The task is to find the share of Ge replaced by Si at which the formation energy of Ge2AsP (single layer) reaches -0.0382 eV/atom, within 0.0040 eV/atom. We answer it with PET-OMAD-S calculations in UPET 0.3.1. Here the available settings are 0, 33.3, 66.7, 83.3 and 100 %, and results exist for no others.

The search opens with a run at 33.3 %, which gives -0.0285 eV/atom. That lies above the target. To learn which way to move, we add a run at 0 %, which gives 0.0062 eV/atom.

The last step went the wrong way, so the next run is at 83.3 %, on the other side. It gives -0.0663 eV/atom. Taking the last two runs as points on a straight line puts the target at roughly 51 %. Running at 66.7 %, as near to that as the settings allow, gives -0.0497 eV/atom. Since no further setting lies between 33.3 % and 66.7 %, and neither of their results is within the tolerance of the target, no setting satisfies the condition. The closest is 33.3 %, which gives -0.0285 eV/atom. Linear interpolation between the two results suggests that -0.0382 eV/atom would be met at about 49 %.